I wanted to find, among 11 crystals that contain aluminium, one with a band gap of 3.00 eV give or take 0.10 eV. Each candidate was calculated in turn with LDA (VWN) in FLEUR MaX-R8.1. For the structures I used PBEsol relaxations done in advance, with a different method from the one used here. For each candidate I already had the mean atomic mass, shown in this table.

| candidate | mean atomic mass (u) |
|---|---|
| AlRh (CsCl type) | 64.95 |
| Al2CuIr (P4/mmm) | 77.43 |
| BaHfAl2O6 (P4/mmm) | 46.58 |
| AlGa3P4 (P-43m) | 45.01 |
| ScAlGaInO6 (R3) | 35.25 |
| BaAlGeH (P3m1) | 59.49 |
| Al2Ni (P-3m1) | 37.55 |
| AlCo (R-3m) | 42.96 |
| AlBN2 (P3m1) | 16.45 |
| Al4As3P (Pmm2) | 45.46 |
| LaAlGe (I4_1md) | 79.51 |

Earlier results for crystals that contain aluminium suggest that the band gap is mostly smaller when the mean atomic mass is higher. That guided my choice. For LaAlGe, my first candidate, the band gap is 0.00 eV. To bring the value up, Al2Ni is chosen for its lower mean atomic mass (37.55 u). Result: 0.00 eV. That is too low. The next candidate has a lower mean atomic mass. It is AlBN2, at 16.45 u, and it gives 4.06 eV. With the value too high, the next candidate is ScAlGaInO6, with a higher mean atomic mass (35.25 u). It yields 3.06 eV. So this crystal is the answer, after four runs.